## Searching crystals of space group R3m for one with the wanted minimum direct gap

The question was which of these 13 crystals of space group R3m reaches a minimum direct gap of 1.308 eV, give or take 0.090 eV. I worked through them one by one with revTPSS in VASP 6.6.1. Before these calculations I had relaxed the crystal structures with r2SCAN. For guidance I used the known mean atomic mass of each candidate, given in this table.

<table>
<tr><th>candidate</th><th>mean atomic mass (u)</th></tr>
<tr><td>Al3Ga2Sb4P</td><td>73.84</td></tr>
<tr><td>ScZnInO4</td><td>41.31</td></tr>
<tr><td>LiNO3</td><td>13.79</td></tr>
<tr><td>Na4ZnAsP</td><td>37.61</td></tr>
<tr><td>Cs4ZnAsP</td><td>100.42</td></tr>
<tr><td>Mg2Cd3Te5</td><td>102.38</td></tr>
<tr><td>MgZnO2</td><td>30.42</td></tr>
<tr><td>Na2Hf3Cl8</td><td>66.54</td></tr>
<tr><td>Rb4ZnAsP</td><td>73.31</td></tr>
<tr><td>Cd5Te4Se</td><td>115.14</td></tr>
<tr><td>MgScGaO4</td><td>29.00</td></tr>
<tr><td>Al3In2P5</td><td>46.55</td></tr>
<tr><td>K4ZnAsP</td><td>46.81</td></tr>
</table>

From what we already know about crystals of space group R3m, a smaller minimum direct gap usually comes with a higher mean atomic mass. That guided the next pick.

1. The first candidate was Cd5Te4Se. Its minimum direct gap is 0.589 eV.
2. Too low. Next I took Cs4ZnAsP, whose mean atomic mass is lower (100.42 u), and got 1.322 eV.

So this is the crystal I was looking for, and I stopped after two runs.